Candidate crystals of two elements for a prescribed volume per atom

The question is which of 13 crystals of two elements has a volume per atom of 14.20 Å³, to within 0.30 Å³. Candidates are calculated one after the other with PBE in VASP.

For each candidate the mean atomic mass is known in advance, as listed below.

\begin{tabular}{lrr}
\hline
candidate & structure & mean atomic mass (u) \\
\hline
Mn3Cr & Fm-3m & 54.20 \\
LiF & P-1 & 12.97 \\
MgH & NiAs type & 12.66 \\
B2P & R-3m & 17.53 \\
Mo6H & C2 & 82.39 \\
PbO & wurtzite & 111.60 \\
TaF & rock salt & 99.97 \\
HfO3 & Fm-3m & 56.62 \\
FePt & Cmmm & 125.46 \\
RuSi6 & P4/mmm & 38.51 \\
CoW3 & Cu3Au type & 152.61 \\
Fe2Co3 & P-6m2 & 57.70 \\
TaC3 & P6/mmm & 54.25 \\
\hline
\end{tabular}

For crystals of two elements, those with a higher mean atomic mass have mostly shown a larger volume per atom in earlier results. The choice of the next candidate follows this pattern.

The first candidate is LiF. Its volume per atom comes out as 8.30 Å³. The value falls short of the target, so the search moves to a higher mean atomic mass. The next candidate, Mo6H, has 82.39 u. It yields 14.01 Å³. This crystal is therefore the one sought, and the search ends.